## Pressure as a control on the lattice parameter b of NaZn2TlF6 (Pmm2)

At which pressure does the lattice parameter b of NaZn2TlF6 (Pmm2) come to 7.96 Å, within 0.01 Å? Calculations with WC in GPAW 26.7.0 are used to answer this. The available settings were limited to 0, 2.5, 5 and 7.5 GPa.

At 0 GPa, the first run yields 8.10 Å.

The value so far is too high. Since pressure usually shortens the lattice parameters, the next setting is 2.5 GPa, which gives 8.02 Å.

The last two runs, joined by a straight line, point to about 4.4 GPa. The run is made at 5 GPa, the nearest available setting, with a result of 7.96 Å.

That result lies close enough to 7.96 Å, so no further run is needed.